# Search over pressure for a given density in LiAuO (Fddd)

The aim is to find the pressure at which the density of LiAuO (Fddd) comes to 10.010 g/cm³, within 0.090 g/cm³, using r2SCAN calculations in the unnamed plane-wave code. Calculations can be carried out only at the following settings: 0, 5, 10, 15 and 20 GPa.

The first run, at 20 GPa, gives 11.322 g/cm³. At this stage the value is too high. Given that pressure raises the density, 15 GPa is the setting to try next, and it gives 10.932 g/cm³. From a linear estimate through the last two runs, the target lies near 3.2 GPa. The run at 5 GPa, the closest available, gives 10.020 g/cm³. This is within the tolerance of the target, and the search ends.